At which biaxial strain in the (001) plane does the mean nearest-neighbour distance of K3SbO4 (P-43n) reach 2.140 Å, within 0.002 Å? We answer this with r2SCAN calculations in VASP. Runs can be performed at -4.5, -3, -1.5 and 0 %, but not at any intermediate setting.

The first calculation, at 0 %, yields 2.187 Å.

The result so far is too high. Since stretching a crystal usually moves its atoms apart, we move to -1.5 %, which gives 2.170 Å.

By a linear estimate the target lies near -4.1 %. The nearest setting we can use is -4.5 %, which gives 2.140 Å.

This matches the target of 2.140 Å within the tolerance, so the search ends.